Finding the biaxial strain in the (0001) plane that gives Ti4AlN3 (P6_3/mmc) the wanted density

The aim here is to find the biaxial strain in the (0001) plane at which Ti4AlN3 (P6_3/mmc) has a density of 4.99 g/cm³, within 0.01 g/cm³. The calculations use PET-OMAD-S+D3(BJ) in UPET. The available runs cover 0, +1, +2 and +3 %, and nothing in between or beyond.

We start at 0 %, which gives 5.05 g/cm³. So far the result is too high. We know that stretching a crystal usually lowers its density, so the search moves to +1 %. That run gives 4.99 g/cm³. This lands within the tolerance around the target of 4.99 g/cm³, so no further runs are needed.